The aim is to find which of 10 films with (11-20) faces that contain copper has a work function of 4.36 eV, to within 0.02 eV. The work function is calculated for one candidate at a time with PBEsol in VASP.

Earlier calculations give the following values of mean nearest-neighbour distance for the candidates.

```
candidate,crystal structure,film,mean nearest-neighbour distance (Å)
Al3NiCu(11-20),P3m1,6.1 Å,2.411
Ga2InCuO4(11-20),P-6m2,7.5 Å,1.923
CuAuSnBi(11-20),P3m1,8.7 Å,2.658
AlCu2Ag2(11-20),R3m,5.6 Å,2.509
CrCuS2(11-20),R3m,3.5 Å,2.218
Cu2SeBr(11-20),R3m,5.8 Å,2.332
SrMgCuSb2(11-20),P3m1,8.9 Å,2.751
NaCu4S4(11-20),P-3m1,7.5 Å,2.240
Al4CuRu(11-20),R-3m,8.1 Å,2.454
CuAuSn2(11-20),P-3m1,4.2 Å,2.603
```

Among films with (11-20) faces that contain copper, a larger mean nearest-neighbour distance has mostly gone with a smaller work function in earlier results. This trend is used to choose which candidate to try.

First to be calculated is NaCu4S4(11-20), with a work function of 4.85 eV. This is too high, so a crystal with a larger mean nearest-neighbour distance comes next: Al4CuRu(11-20), whose mean nearest-neighbour distance is 2.454 Å. It gives 4.47 eV. Drawing a straight line through the two latest results gives a mean nearest-neighbour distance of about 2.516 Å. AlCu2Ag2(11-20), with 2.509 Å, is the nearest of those remaining and gives 4.24 eV. No crystal meeting the requirement was identified. The results gathered so far, together with the selection rule, indicate a mean nearest-neighbour distance in the range 2.454 Å to 2.509 Å. There is no untried candidate in that range. Of the crystals examined, Al4CuRu(11-20) came nearest, at 4.47 eV.